**Finding the biaxial strain in the (001) plane that gives ZrNbW2N4 (Pmm2) the wanted mean nearest-neighbour distance**

Our question is this: which biaxial strain in the (001) plane brings the mean nearest-neighbour distance of ZrNbW2N4 (Pmm2) to 2.1748 Å, to within 0.0007 Å? To find out, we run calculations with PET-OMat-S in UPET. The available settings are -1.5, -1, -0.5 and 0 %, and runs can only be done at these values.

We start at 0 % and get 2.1833 Å.
Our result is too high, so we need to move the setting. We know that stretching a crystal usually moves its atoms apart. That points us to -1 %, which gives 2.1749 Å.
We have hit the target of 2.1748 Å closely enough, so no more runs are needed. In total the search took two runs.